The search covers 12 films with (11-20) faces, with a target electron affinity of 1.0 eV and a tolerance of 0.1 eV. Calculations are made with HSE06 in VASP 6.6.1, one candidate at a time. Relaxation of the crystal structures had been carried out with PBEsol in advance. For each candidate, the band gap from previous calculations is shown in the table below.

\begin{tabular}{lrrr}
\hline
candidate & crystal structure & film & band gap (eV) \\
\hline
LaGdO3(11-20) & – & 7 Å, La at the surface & 3.56 \\
Ge2TeS(11-20) & R3m & 8.0 Å & 1.17 \\
Ge4SnTe4Se(11-20) & R3m & 8.4 Å & 0.97 \\
Ag6TeO6(11-20) & R-3 & 10.3 Å & 1.37 \\
Pb2SeS(11-20) & R-3m & 8.5 Å & 1.79 \\
Mg4TeSeS2(11-20) & P3m1 & 8.4 Å & 3.36 \\
SrEuAsI(11-20) & R3m & 4.5 Å & 1.66 \\
AgBiS2(11-20) & R-3m & 6.2 Å & 1.29 \\
Ga3SbAs2(11-20) & P3m1 & 6.2 Å & 0.70 \\
InN(11-20) & wurtzite & 10.6 Å & 1.13 \\
MgCdTe2(11-20) & R3m & 4.6 Å & 3.19 \\
Sc3C2F(11-20) & P-3m1 & 5.0 Å & 0.91 \\
\hline
\end{tabular}

The choice is guided by a trend seen in earlier results for films with (11-20) faces: as the band gap rises, the electron affinity mostly falls.

An electron affinity of 4.7 eV is obtained for InN(11-20), the first candidate. Too high. A larger band gap is chosen next, that of LaGdO3(11-20) (3.56 eV), which yields 1.0 eV. This crystal is therefore the one that was sought, and the search ends.